**Searching over biaxial strain in the (0001) plane for a target volume per atom in Mo4Se7S (P3m1)**

The task is to find the biaxial strain in the (0001) plane at which Mo4Se7S (P3m1) has a volume per atom of 19.5 Å³. A result within 0.1 Å³ counts. We use r2SCAN+D3(BJ) in VASP 6.6.1. Keep in mind that we cannot pick any setting we like. Runs exist for -2, -1, 0, +1 and +2 % and nothing else.

Run one, at 0 %, gives 20.1 Å³.

So far the value is too high. Since stretching a crystal usually gives it more volume, the search moves to -2 %. That run gives 19.5 Å³.

This is close enough to the target of 19.5 Å³. We stop here.